### A crystal with a set effective electron mass, sought among crystals that contain germanium

Sought: which of 14 crystals that contain germanium has an effective electron mass of 0.13 mₑ, within 0.03 mₑ. The effective electron mass is calculated with r2SCAN in VASP, one candidate at a time. Structures were relaxed beforehand with PBEsol, not with the method used here. The candidates and their band gap, taken from earlier calculations:

```
candidate,band gap (eV)
Si4Ge5Sn (Cm),0.5
Si6GeSnO16 (C2/m),4.2
Ge4SnTe4S (R3m),0.5
ZrHfTiGeO8 (Pm),2.4
MgZnGe2O6 (Cm),2.4
Si6GeSnO16 (C2),4.6
HfGeO4 (I4_1md),2.6
SiGeO4 (Pmn2_1),3.7
SiGe2SnO8 (P2/m),2.5
Ge2SnN4 (Pm),1.5
SiGeSn2O8 (Cmmm),2.2
GeSnO4 (P2_1/m),2.0
ZrHfGe2O8 (C222),3.7
MgIn2GeN4 (I-4),1.3
```

Among crystals that contain germanium, a larger band gap has mostly gone with a larger effective electron mass in earlier results. The choice is guided by this. For GeSnO4, taken first, the effective electron mass is 0.25 mₑ. The result is too high, so a crystal with a smaller band gap is taken next: Ge2SnN4, with 1.5 eV. It gives 0.20 mₑ. The value lies above the target. A smaller band gap is therefore sought, and MgIn2GeN4, at 1.3 eV, gives 0.14 mₑ. This crystal matches the target, so the search is stopped. Total: three runs.